Locating the biaxial strain in the (010) plane at which CrMoB8 (C2/m) attains a given mean nearest-neighbour distance

For CrMoB8 (C2/m), the question is which biaxial strain in the (010) plane brings the mean nearest-neighbour distance to 1.8754 Å, within 0.0030 Å. This is answered by calculations with PBEsol in Quantum ESPRESSO 7.5. Runs are limited to 0, +1, +2 and +3 %, and no intermediate settings are available.

Starting at +2 %, we obtain 1.8589 Å. So far the value is too low. It is known that stretching a crystal usually moves its atoms apart. The search therefore moves to +3 %, which gives 1.8767 Å.

With this, the target of 1.8754 Å is met within the tolerance, and the search stops here. Interpolated between the calculated points, 1.8754 Å is reached at about +2.93 %.